# Search over biaxial strain in the (0001) plane for the wanted volume per atom of Y3Ni13B2 (P6/mmm)

We want the biaxial strain in the (0001) plane at which the volume per atom of Y3Ni13B2 (P6/mmm) comes to 12.488 Å³, give or take 0.010 Å³, and we are finding it with PBEsol in VASP. Runs are only possible at 0, +0.5, +1 and +1.5 %.

First up is the run at 0 %, which gives 12.326 Å³. So far the result is too low. Since stretching a crystal usually gives it more volume, we moved to +1 % next, and that gave 12.487 Å³. That result falls inside the tolerance, which completes the search.